Here the goal is a density of 5.170 g/cm³, to within 0.200 g/cm³, among 13 crystals of space group P4/nmm. I did the calculations one by one with LDA in GPAW. I started from the mean atomic mass, which is known for all candidates:

```
candidate  mean atomic mass (u)
SnPbTe2                  145.28
KPbSb                    122.69
HfSiSe                    95.18
SrZnAsF                   61.73
LaAgPb2                  165.29
Be2Ge2Pb                  74.10
BaClF                     63.93
BiIO                     117.29
PdRuGe                    93.37
ZrSiS                     50.46
BaCuSeF                   74.71
BaCdPF                    74.93
RbLiS                     41.49
```

Earlier results for crystals of space group P4/nmm suggest that the density is mostly higher when the mean atomic mass is higher. That guided my choice. First I calculated Be2Ge2Pb and got 7.568 g/cm³. Since the value is too high, the next choice is RbLiS, whose mean atomic mass is lower at 41.49 u. The result is 3.164 g/cm³. A straight line through the last two results puts the target at a mean atomic mass of about 56.34 u. Of the candidates left, SrZnAsF comes nearest with 61.73 u, and it gives 5.726 g/cm³. With the value too high, the next candidate is ZrSiS, with a lower mean atomic mass (50.46 u). It yields 5.167 g/cm³. So this is the crystal I was looking for.